**Looking through crystals that contain tellurium for a target transverse speed of sound**

To find, among 10 crystals that contain tellurium, the one with a transverse speed of sound of 2.1 km/s, within 0.1 km/s, I calculated the candidates one by one using SevenNet-l3i5 in SevenNet. I started from the known mean atomic mass of each candidate, listed in the table below.

| candidate | mean atomic mass (u) |
|---|---|
| Ba2CoNiTe4 (P4mm) | 113 |
| GaCdBiTe (R3m) | 130 |
| Pb2TeS (P4/mmm) | 144 |
| In2SnTe (I-42d) | 119 |
| Cd6TeS5 (P3m1) | 80 |
| MgZnHg3Te5 (Cm) | 133 |
| Al2GaCd3Bi3Te3 (Cm) | 123 |
| ZnCu2GeTe4 (Ama2) | 97 |
| Mg5TeSe2S2 (Imm2) | 47 |
| Ba2MgTeO6 (Fm-3m) | 52 |

For crystals that contain tellurium, earlier results show the mean atomic mass and transverse speed of sound mostly move in opposite directions: where the mean atomic mass is higher, the transverse speed of sound is mostly lower. That guided the choice.

To begin with I took Ba2CoNiTe4, which gave 1.4 km/s. This was too low, which called for a lower mean atomic mass. I chose Cd6TeS5 at 80 u, and the result was 1.7 km/s. Being too low, the result pointed to a crystal with a lower mean atomic mass. That was Ba2MgTeO6, at 52 u, with a result of 3.4 km/s. We have now finished three runs without finding a suitable crystal. Taken together, the search rule and the results suggest a mean atomic mass somewhere between 52 u and 80 u, with 2.1 km/s as the value we were after, but there is no candidate left to try in that range. For reference, the closest value came from Cd6TeS5, which gave 1.7 km/s.